This section seeks the pressure that brings the density of Ta6NbC7 (R-3m) to 13.545 g/cm³ within 0.020 g/cm³, using a series of r2SCAN calculations in VASP 6.6.1. The set of settings at which calculations were possible is limited to 0, 3, 6, 9 and 12 GPa.

Calculated at 0 GPa, the value is 13.416 g/cm³. Given that the present result is too low, and given that pressure raises the density, the appropriate next setting is 6 GPa. It gives 13.650 g/cm³. A straight line through the preceding two runs meets the target at approximately 3.3 GPa. Since 3 GPa is the nearest setting available, the calculation is made there, giving 13.534 g/cm³. With this result inside the tolerance, the search is complete after three runs.